Search among crystals of the CdI2 type for a crystal with a given band gap

Among 10 crystals of the CdI2 type, we look for one with a band gap of 1.16 eV within 0.09 eV, calculating candidates one at a time with HSE06+D3(BJ) in VASP 6.6.1. Before the calculations, each structure was relaxed with r2SCAN+D3(BJ). Known values of mean atomic mass for the candidates are given below.

| candidate | mean atomic mass (u) |
|---|---|
| PtSe2 | 117.67 |
| NiO2 | 30.23 |
| PtS2 | 86.40 |
| HfS2 | 80.87 |
| SnS2 | 60.94 |
| PtO2 | 75.69 |
| SnSe2 | 92.22 |
| ZrSe2 | 83.06 |
| TaSe2 | 112.96 |
| NbTe2 | 116.04 |

Earlier results for crystals of the CdI2 type show that those with a higher mean atomic mass mostly have a smaller band gap, which guides the choice.

1. NbTe2 comes first and gives 0.00 eV.
2. Being too low, the result calls for a lower mean atomic mass. PtS2, with 86.40 u, gives 1.13 eV.

It is thus the crystal sought, identified after two runs.